Finding the biaxial strain in the (001) plane that gives Pb2SeS (C2/m) a chosen volume per atom

The aim is a volume per atom of 27.06 Å³ for Pb2SeS (C2/m), within 0.05 Å³, and the setting to vary is the biaxial strain in the (001) plane. Each run is a PBEsol calculation in VASP 6.6.1. My calculations are limited to the following settings: 0, +1, +2 and +3 %.

At +1 % I obtain 27.36 Å³. I have a value that is too high. Because stretching a crystal usually gives it more volume, the next setting to try is 0 %, and it yields 27.03 Å³. That meets the target 27.06 Å³ within the tolerance, and I stop.